Which of the crystals that contain tellurium has the required effective hole mass?

We are given 11 crystals that contain tellurium and wish to find one whose effective hole mass lies within 0.010 mₑ of 0.364 mₑ. The effective hole mass is computed for a single candidate at a time, with LDA in Quantum ESPRESSO 7.5. Before these calculations were made, each structure was relaxed using PBEsol.

For each candidate the band gap has been calculated before, and the values are listed in the table.

| candidate | structure | band gap (eV) |
|---|---|---|
| Zn3Te2Se | I-4m2 | 0.9 |
| MgTe | wurtzite | 2.3 |
| MgZn2Cd3Te6 | P31m | 0.9 |
| MnCdTe2 | Cm | 0.8 |
| BaTe | rock salt | 1.4 |
| Mg2ZnCd3Te6 | P31m | 1.1 |
| Zn4Te3Se | Pm | 0.7 |
| ZnCd3Te4 | P-43m | 0.6 |
| Li2AlGaTe4 | I-4 | 1.6 |
| Pb5Te4S | C2/m | 0.4 |
| CdTe | zinc blende | 0.5 |

Earlier results for crystals that contain tellurium show that those with a larger band gap mostly have a larger effective hole mass. We use this to guide the choice.

The search opens with Pb5Te4S, which gives 0.104 mₑ. Too low, so a larger band gap is wanted. We take BaTe (1.4 eV), which yields 0.361 mₑ. That matches the target of 0.364 mₑ, so this crystal is the one sought.